Search for a target effective electron mass among crystals of two elements

To find which of 10 crystals of two elements had an effective electron mass of 0.12 mₑ (tolerance 0.02 mₑ), I calculated the effective electron mass candidate by candidate using GPAW with GLLB-SC. The geometries came from an earlier relaxation with PBEsol.

The table below lists the band gap of each candidate, taken from earlier calculations.

```
candidate           band gap (eV)
MgS (P6_3mc)                  6.3
CdTe (zinc blende)            1.5
SnO2 (Pbcn)                   3.4
SnO2 (C2/c)                   3.4
Ge3N4 (I-43d)                 3.3
Sn3N4 (P6_3/m)                1.2
ZrO2 (P4_2/nmc)               7.2
Li3P (P6/mmm)                 2.4
LiI (rock salt)               7.1
BaSe (rock salt)              4.0
```

Among crystals of two elements, earlier results showed band gap and effective electron mass mostly rising together: a larger band gap usually meant a larger effective electron mass. This guided the choice.

I started with MgS, which gave 0.31 mₑ. Since the value was too high, I went for BaSe, with a smaller band gap of 4.0 eV. It came out at 0.42 mₑ. The step to BaSe led away from the target, against expectation, so the band gap did not tell the whole story. The search continued. Since the value was too high, I went for Sn3N4, with a smaller band gap of 1.2 eV. It came out at 0.13 mₑ. That matched the target of 0.12 mₑ within the tolerance, which made this crystal the answer.